The aim is to find the biaxial strain in the (0001) plane at which the volume per atom of BiSb3Te6 (R3m) reaches 32.008 Å³, within 0.020 Å³. This is determined by calculations with SevenNet-0+D3(BJ) in SevenNet 0.13.0. Calculations are available only at the following settings: -1, -0.5, 0, +0.5 and +1 %.

At 0 %, the first run yields 31.886 Å³. It is known that stretching a crystal usually gives it more volume. As the value was too low, the search moved to +1 %, and the result was 32.087 Å³.

The linear estimate from the last two runs is about +0.61 %. The run is made at +0.5 %, the nearest available setting, and gives 31.994 Å³. The result agrees with the target of 32.008 Å³ within the tolerance, so no further runs were made.